Dependence of the density of GeSnSe3S (P3m1) on biaxial strain in the (0001) plane

This section finds the biaxial strain in the (0001) plane giving GeSnSe3S (P3m1) a density of 5.62 g/cm³, within 0.01 g/cm³, using PBE+D3(BJ) calculations in VASP. Calculations are available only at -2.4, -1.6, -0.8 and 0 %.

Run 1: 0 %, result 5.50 g/cm³. −0.8 % is chosen next. The value so far is too low, and stretching a crystal usually lowers its density. The run with −0.8 % gives 5.55 g/cm³.

A linear estimate based on the last two runs gives −1.92 %. The closest available setting is −1.6 %. It yields 5.59 g/cm³. Fitting a straight line to the last two results puts the target near −2.20 %. The run at −2.4 %, the closest available setting, gives 5.62 g/cm³. This value meets the target within the tolerance, and the search is finished after four runs.

For reference, the complete list of runs follows, ordered by time of execution.

| strain (%) | density (g/cm³) |
|---|---|
| 0 | 5.50 |
| −0.8 | 5.55 |
| −1.6 | 5.59 |
| −2.4 | 5.62 |